The aim was to find the pressure at which the band gap of GeBr4 (P2_1/c) reached 3.94 eV, within 0.01 eV. Calculations with HSE06@PBE in GPAW were used. Before these calculations, the structures were relaxed with r2SCAN+D3(BJ). Runs were possible only at 0, 1, 2 and 3 GPa.

The first run, at 0 GPa, gave 4.17 eV. An initial value above the target, obtained at the limit of the range, left settings on only one side to try. Next was 1 GPa: 4.11 eV. A straight line through the two latest runs gave about 3.8 GPa for the target, so the next run was at 3 GPa, the closest available. It gave 3.94 eV. This was within the tolerance, and the search for 3.94 eV ended after three runs.